Among 11 crystals that contain carbon, I looked for one with a cohesive energy of 3.92 eV/atom, within 0.07 eV/atom. I calculated the cohesive energy with Hartree-Fock in VASP, one candidate at a time. I took the crystal structures as relaxed with HSE06 and did not relax them again.

Here are the candidates with their mean atomic mass, which I had before the search.

\begin{tabular}{lrr}
\hline
candidate & structure & mean atomic mass (u) \\
\hline
AgCSN & R3m & 41.5 \\
MgCN2 & R-3m & 16.1 \\
MgZnC2N4 & P2/m & 21.2 \\
GeSiC2 & P-4m2 & 31.2 \\
Si6GeC5 & P31m & 25.1 \\
SiC & wurtzite & 20.0 \\
ZnCN2 & R-3m & 26.4 \\
HgCN2 & R-3m & 60.2 \\
CdCN2 & R-3m & 38.1 \\
GeSnC2 & P-4m2 & 53.8 \\
AgTeCN & R3m & 65.4 \\
\hline
\end{tabular}

I chose candidates using a trend from earlier results for crystals that contain carbon. Within this group, a higher mean atomic mass is mostly accompanied by a lower cohesive energy. First I calculated SiC and got 4.49 eV/atom. Too high. I picked GeSiC2 next, with a higher mean atomic mass of 31.2 u, and obtained 3.91 eV/atom. This crystal is the one I was looking for, so the search ends here.